# Finding the strain along [1-100] under uniaxial stress that gives Mo2SeS3 (P3m1) a chosen minimum direct gap

We seek the strain along [1-100] under uniaxial stress at which Mo2SeS3 (P3m1) has a minimum direct gap of 1.366 eV, to within 0.010 eV, and we use PBE in GPAW 26.7.0 to find it. All structures enter these calculations after a prior relaxation with PBE+D3(BJ). We can run the calculation only at -3, -1.5, 0, +1.5 and +3 %.

The search opens with a run at +1.5 %. It yields 1.231 eV. This value is too low, and one run does not tell us which way to go, so we add a second run at -1.5 %. It gives 1.369 eV.

This meets the target 1.366 eV within the tolerance and ends the search after two runs. An interpolation between the runs puts the exact value of 1.366 eV near -1.43 %.